### Solving for the share of Sc replaced by In at which MgSc6HfO12 (C2) reaches a target band gap

The target is a band gap of 1.4 eV for MgSc6HfO12 (C2), within 0.1 eV. The setting to vary is the share of Sc replaced by In. Each run uses LDA in Quantum ESPRESSO. All structures had been relaxed with PBE before this step. The available settings are 0, 33.3, 50, 83.3 and 100 %. No others can be used.

We start at 0 %. The result is 3.7 eV.

An extreme setting was tried first. The value there is too high. Only one direction is left open. Setting 33.3 % is run next. It yields 2.6 eV.

A straight line through the last two runs reaches the target at about 70 %. The nearest available setting is 83.3 %. It gives 1.5 eV.

The result is close enough to 1.4 eV. No further run is needed.